The strain along [001] under uniaxial stress at which the uniaxial stress of Ba4Mg2In2Si3Ge (Fmm2) reaches 0.577 GPa within 0.080 GPa is sought. It is determined by PBEsol calculations with the unnamed code. Results can be obtained at -1, -0.5, +0.5 and +1 % and at no intermediate or additional settings.

At -1 %, a value of -0.863 GPa is obtained. It is known that more stretching needs more tensile stress. With the current value too low, +0.5 % was therefore chosen next, and 0.421 GPa was obtained. Not far enough yet. The next run is made further on, at +1 %, and gives 0.834 GPa. The target of 0.577 GPa is bracketed by the adjacent settings +0.5 % and +1 %, neither of which is close enough. The best available result is therefore 0.421 GPa, from +0.5 %. A straight line between the two results reaches 0.577 GPa at approximately +0.69 %.

All runs described above are listed below in the order in which they were made.

| strain (%) | uniaxial stress (GPa) |
|---|---|
| -1 | -0.863 |
| 0.5 | 0.421 |
| 1 | 0.834 |